Calculations with PBEsol in GPAW 26.7.0 were used to find which of 14 crystals that contain gallium has an effective hole mass of 0.76 mₑ, within 0.06 mₑ. We calculated one candidate at a time.

The table below lists the minimum direct gap of each candidate, taken from earlier calculations.

\begin{tabular}{lrr}
\hline
candidate & structure & minimum direct gap (eV) \\
\hline
ScAl2GaO6 & R3 & 4.6 \\
AlGa2InS6 & R3 & 1.1 \\
Al2Ga2SbAs3 & Amm2 & 0.3 \\
Al4GaAs5 & I-4 & 1.6 \\
Al3Ga4As7 & P1 & 1.0 \\
Cs2LiGaCl6 & P4/mmm & 1.0 \\
LiGaSeS & Pmn2\_1 & 0.8 \\
Ga2TeSe2 & P1 & 1.1 \\
Al2Ga2SbAs3 & Fmm2 & 0.7 \\
AlGa2SbAs2 & Cm & 0.6 \\
NaGaH4 & P4\_2/nmc & 3.7 \\
AlGaCu2Te4 & Pc & 0.5 \\
AlGaTeS2 & Pmm2 & 2.3 \\
AlGa4SbAs4 & Cm & 0.4 \\
\hline
\end{tabular}

For crystals that contain gallium, earlier results indicate that the effective hole mass is mostly larger where the minimum direct gap is larger. The choice of candidates follows this trend. We started with ScAl2GaO6, which gave 1.64 mₑ. The last result exceeded the target. We therefore moved to a smaller minimum direct gap and calculated NaGaH4 (3.7 eV), obtaining 0.76 mₑ. It is therefore the crystal that was looked for. The search required two runs.